### Tuning the volume per atom of Ga2AsP (R3m) through the biaxial strain in the (0001) plane

At which biaxial strain in the (0001) plane does the volume per atom of Ga2AsP (R3m) reach 22.384 Å³, within 0.060 Å³? We answer this with calculations using MACE-MPA-0 in MACE. The calculations can be done only at -1, 0, +1 and +2 %.

We start at 0 %. The result is 22.205 Å³. So far the result is too low. Since stretching a crystal usually gives it more volume, we move to +2 %. The result is 22.841 Å³.

By a straight line through the last two points, the target lies at about +0.6 %. We run at +1 %, the nearest setting. This gives 22.520 Å³. Here the target of 22.384 Å³ lies between two neighbouring settings, 0 % and +1 %. Neither of their results is within the tolerance. Of the two, +1 % comes closest, at 22.520 Å³. Interpolating linearly, the target would be met at about +0.6 %.

Every run from this section appears in the following table. The rows follow the order of the runs.

```
strain (%)  volume per atom (Å³)
0                         22.205
2                         22.841
1                         22.520
```